The aim is to find the strain along [111] under uniaxial stress at which the minimum direct gap of CdTe (zinc blende) equals 1.31 eV to within 0.01 eV. I use G0W0@PBE calculations carried out with VASP. The geometries come from an earlier relaxation with PBEsol, not from the method used for the properties. The settings available to me were -3, -2, -1 and 0 %, and I have no results in between.

I begin at 0 %, where I find 1.39 eV.

My first result, obtained at one limit of the settings, exceeded the target. With only one direction left to explore, I ran -2 % next and obtained 1.32 eV. The result agrees with 1.31 eV within the tolerance, which concluded the search. In total I made two runs.